Picking one of the films that contain tin by its work function

Among 11 films that contain tin, we looked for one with a work function of 3.80 eV, within 0.04 eV. The work function was calculated with LDA in VASP, candidate by candidate. Each candidate had a mean nearest-neighbour distance from previous calculations. These values are listed below.

| candidate | crystal structure | film | mean nearest-neighbour distance (Å) |
|---|---|---|---|
| Si2Sn(110) | I4_1/amd | 8.7 Å | 2.4772 |
| AuSn2(111) | fluorite | 3.8 Å | 2.8431 |
| Ni3Sn4(001) | C2/m | 14.9 Å | 2.5232 |
| CuAuSn2(010) | Pnnm | 3.6 Å | 2.6032 |
| ZnSnSb2(110) | I-42d | 8.8 Å | 2.6419 |
| CuPtSn2(10-10) | P-3m1 | 10.6 Å | 2.6119 |
| Mg3Sn(0001) | P6_3/mmc | 10.3 Å | 3.0576 |
| LiMg2Sn(010) | Cm | 6.5 Å | 2.9142 |
| MoSnO4(100) | Cmmm | 13.2 Å | 1.9881 |
| Ag3Sn(100) | Pmmn | 9.5 Å | 2.8660 |
| LiAuSn2(10-10) | P-3m1 | 3.7 Å | 2.6231 |

The choice followed earlier results for films that contain tin. In these, the work function was mostly smaller where the mean nearest-neighbour distance was larger.

A first calculation on AuSn2(111) gave a work function of 4.43 eV.

Above the target. A crystal with a larger mean nearest-neighbour distance was needed. We took Mg3Sn(0001) (3.0576 Å), which gave 3.81 eV.

The target was met by Mg3Sn(0001), at 3.81 eV. That took two runs in all.